A sequence of runs with r2SCAN in VASP 6.6.1 is carried out to identify the biaxial strain in the (110) plane at which the mean nearest-neighbour distance of InSb (zinc blende) equals 2.8224 Å within 0.0020 Å. The settings considered here are restricted to -1, 0, +1 and +2 %.

At 0 %, a value of 2.8399 Å is obtained.

It is known that stretching a crystal usually moves its atoms apart. With the current value too high, the calculation was therefore repeated at −1 %, which yielded 2.8220 Å. The result is therefore sufficiently close to the target of 2.8224 Å, and no further runs were needed.